We want a crystal with a maximum zone-centre phonon frequency without LO shift of 158.02 cm⁻¹, to within 20.00 cm⁻¹, from a list of 14 crystals that contain tungsten. The calculations, with r2SCAN in VASP 6.6.1, go one candidate at a time.

The table below gives the volume per atom for each candidate, taken from earlier calculations.

```
candidate        volume per atom (Å³)
VW (Fd-3m)                     14.626
NbAl6W (P4/mmm)                15.276
AlW (Cmmm)                     15.191
Pt2W (I4/mmm)                  15.546
HfWC (P3m1)                    13.976
TaAl6W (P4/mmm)                15.244
TiWC (P3m1)                    12.529
PtW (Pmma)                     15.307
VW (Cmmm)                      14.656
HfW (Cmmm)                     18.179
NbW (Cmmm)                     16.785
TaWC2 (P4/mmm)                 10.747
TiAl6W (P4/mmm)                15.112
TaW (Cmmm)                     16.848
```

The choice of candidates is guided by what earlier results show for crystals that contain tungsten: a larger volume per atom usually comes with a lower maximum zone-centre phonon frequency without LO shift.

For NbAl6W, tried first, the maximum zone-centre phonon frequency without LO shift is 380.16 cm⁻¹. To bring the value down toward the target, we take HfW, with a larger volume per atom of 18.179 Å³. Its result is 155.28 cm⁻¹. This is close enough to the target of 158.02 cm⁻¹, so this crystal is the one the search was looking for, found after two runs.